## Crystals that contain cadmium: selection by minimum direct gap

Calculations with SCAN in VASP 6.6.1 are made for one candidate at a time to find which of 12 crystals that contain cadmium has a minimum direct gap of 0.420 eV to within 0.090 eV. All structures were first relaxed with r2SCAN and then used as input.

The known mean atomic mass of each candidate is listed below.

| candidate | structure | mean atomic mass (u) |
|---|---|---|
| CdSnO3 | Cm | 55.8 |
| V2CdO6 | C2/m | 34.5 |
| CdHgS2 | R3m | 94.3 |
| CdS | P6_3mc | 72.2 |
| ZnCd2O3 | P-3m1 | 56.4 |
| CdSi2SnO6 | C2/c | 38.3 |
| Al4CdAs4Te | R3m | 64.8 |
| CdPb4Te4S | R3m | 148.4 |
| Zn2CdS3 | I-4m2 | 56.6 |
| Al4CdAs4Se | R3m | 59.9 |
| Al4CdAs4S | R3m | 55.2 |
| Cd2TeSe | P3m1 | 107.8 |

The choice of candidates follows a trend seen earlier for crystals that contain cadmium. Where the mean atomic mass is higher, the minimum direct gap is mostly smaller.

Starting with Al4CdAs4Te, the calculated minimum direct gap is 1.105 eV. Too high. Moving to a higher mean atomic mass, CdHgS2 (94.3 u) is calculated and yields 0.361 eV. The value agrees with 0.420 eV within tolerance, which identifies this crystal as the one being searched for.